The mean nearest-neighbour distance of BaTiO3 (cubic perovskite) should come to 2.1519 Å, within 0.0010 Å. Runs with PET-OMAD-S in UPET 0.3.1 search for the strain along [111] under uniaxial stress that gives it. The only available settings are -3.6, -2.4, -1.2 and 0 %.

First run at -2.4 %: 2.1368 Å. Because stretching a crystal usually moves its atoms apart, a value that is too low points to -1.2 % as the next setting. It gives 2.1442 Å. The linear estimate from the last two runs is about 0.0 %, so the next run is at 0 %, the nearest setting: 2.1518 Å. That meets the target: at 0 %, the result is 2.1518 Å, after three runs.